The biaxial strain in the (0001) plane at which the minimum direct gap of WSe2 (P6_3/mmc) reaches 1.257 eV, within 0.010 eV, is sought. It is determined by calculations with rev-vdW-DF2 in Quantum ESPRESSO. No settings other than 0, +0.75, +1.5 and +2.25 % are available for runs.

The search is begun at 0 %, where 1.516 eV is found.
The first run was made at an extreme of the available settings, and the value obtained was too high. Only the settings on one side therefore remain, and +0.75 % is taken next. It gives 1.426 eV.
The last two runs, joined by a straight line, put the target at roughly +2.16 %. The run is made at +2.25 %, the nearest available setting, and gives 1.264 eV.
The result agrees with the target, 1.257 eV, to within the tolerance. The search is therefore stopped.

The calculations referred to above are collected in the table that follows, listed in sequence.

```
strain (%)  minimum direct gap (eV)
0                             1.516
0.75                          1.426
2.25                          1.264
```